To find the thickness of a film with (010) faces that gives Ga2InN3 (Imm2) a minimum direct gap of 1.28 eV (within 0.03 eV), I ran Quantum ESPRESSO 7.5 with PBE at several settings. The calculations can only be done at 5, 10, 15 and 20 Å, so those are the values to pick from.

At 15 Å, the result was 0.79 eV.
The value was too low. With one point I didn't know the direction, so I tried 10 Å. That gave 0.92 eV.
Right direction, not far enough. I moved on to 5 Å, and got 1.29 eV.
This lies within the tolerance of the target. The search took three runs.